For Mo (bcc), we ask which biaxial strain in the (001) plane gives a density of 10.11 g/cm³, with a tolerance of 0.02 g/cm³, and answer it with MEAM runs in LAMMPS. Runs can be performed at 0, +0.8, +1.6 and +2.4 %, but not at any intermediate setting.

A first run at 0 % gives 10.23 g/cm³. Given that stretching a crystal usually lowers its density, we step from a result that is too high to +1.6 %. There we find 10.02 g/cm³. Drawing a straight line through the latest two points puts the target near +0.91 %. At +0.8 %, the closest setting, the result is 10.12 g/cm³. That result meets the target of 10.11 g/cm³ within the tolerance, and we stop after three runs.